In this example, runs with PBE in VASP 6.6.1 are made at different settings of biaxial strain in the (001) plane until the volume per atom of ZrN (rock salt) lies within 0.030 Å³ of 11.934 Å³. Runs can be carried out at -3, -2, -1 and 0 %, and at no other setting.

We begin at 0 %, which yields 12.138 Å³.

Result so far: too high. Physical basis for the next step: stretching a crystal usually gives it more volume. Next setting: -2 %, giving 11.755 Å³.

A linear estimate gives about -1.1 %. The next run uses the nearest available setting, -1 %, and yields 11.946 Å³.

This agrees with the target of 11.934 Å³ to within the tolerance, which ends the search after three runs.